This study identifies, by calculation, the pressure required for the lattice parameter a of LaH2 (fluorite) to equal 5.434 Å within 0.010 Å. All runs use r2SCAN as implemented in the unnamed code. Runs are available exclusively at 0, 2.5, 5 and 10 GPa, and no intermediate settings were examined.

The search begins at 0 GPa, where the value is 5.666 Å.

The present value is too high. Because pressure usually shortens the lattice parameters, the appropriate next setting is 5 GPa, and this yields 5.537 Å.

A straight line through the last two runs reaches the target at approximately 9.0 GPa. The nearest available setting, 10 GPa, gives 5.435 Å.

Agreement with 5.434 Å is thus achieved within the tolerance, concluding the search after three runs.